At which biaxial strain in the (0001) plane does the density of Pb5Te2Se3 (R-3m) reach 7.88 g/cm³, within 0.01 g/cm³? This is determined here through rev-vdW-DF2 calculations in CP2K 2026.2. Calculations are available only at the following settings: -2.4, -1.6, -0.8 and 0 %.

The first run, at 0 %, gives 7.76 g/cm³. At this stage the result is too low. It is known that stretching a crystal usually lowers its density. The search therefore moves to -0.8 %, where the value is 7.82 g/cm³. A straight line through the last two runs reaches the target at about -1.60 %. The nearest available setting, -1.6 %, gives 7.88 g/cm³. With this result inside the tolerance, the search stops.